### The share of Si replaced by Ge needed for a given Young's modulus of Si2N2O (Cmc2_1)

The aim is to find the share of Si replaced by Ge that brings the Young's modulus of Si2N2O (Cmc2_1) to 220.3 GPa, to within 5.0 GPa. Each run is a calculation with SevenNet-0 in SevenNet. Calculations are available only at 0, 25, 50, 75 and 100 %.

The calculation at 50 %, the first in the series, gives 165.3 GPa.
That is too low. To find out which way the value moves, a second run is made at 100 %, and it gives 127.2 GPa.
Going the other way, the next run is at 25 %, which gives 192.4 GPa.
The value came closer but not close enough, so the search continues further, at 0 %. It gives 220.7 GPa.
The result is within the tolerance, and with that the search is complete after four runs.
By interpolation between the runs, the setting for exactly 220.3 GPa is about 0.4 %.